**Screening sheets that contain selenium for a given minimum direct gap**

This section looks for a minimum direct gap of 1.67 eV, within 0.06 eV, among 10 sheets that contain selenium. We compute the minimum direct gap of each candidate separately, with r2SCAN+D3(BJ) in VASP 6.6.1. The following table lists the mean nearest-neighbour distance of the candidates. All values come from earlier calculations.

| candidate | form | mean nearest-neighbour distance (Å) |
|---|---|---|
| In4Te2SeS | 2 layers | 2.6986 |
| SnSe2 | 2 layers | 2.7122 |
| HgSnSe2 | single layer | 2.6768 |
| WMo2Se6 | single layer | 2.5272 |
| HfSeS | turned 180°, Se over Hf | 2.5792 |
| GaIn5Se6 | single layer | 2.5937 |
| Ga4TeSe3 | single layer | 2.4689 |
| GaInSe2 | 4 layers | 2.5554 |
| Hf2TeSe2S | single layer | 2.6329 |
| CdPSe3 | 2 layers | 2.3159 |

Earlier work on sheets that contain selenium shows a trend. A larger mean nearest-neighbour distance mostly comes with a smaller minimum direct gap. The next candidate is chosen with this in mind. For HgSnSe2, the first candidate, the minimum direct gap is 0.53 eV. Since the result is too low, Ga4TeSe3 comes next. Its mean nearest-neighbour distance of 2.4689 Å is smaller. The calculation gives 2.10 eV. The last two results define a straight line. It meets the target at a mean nearest-neighbour distance of about 2.5258 Å. WMo2Se6, at 2.5272 Å, is nearest among those left. It yields 1.59 eV. The search ended without a match. The results so far and the search rule place the wanted crystal at a mean nearest-neighbour distance between 2.4689 Å and 2.5272 Å. No untried candidate falls in that range. The closest result was that of WMo2Se6, at 1.59 eV.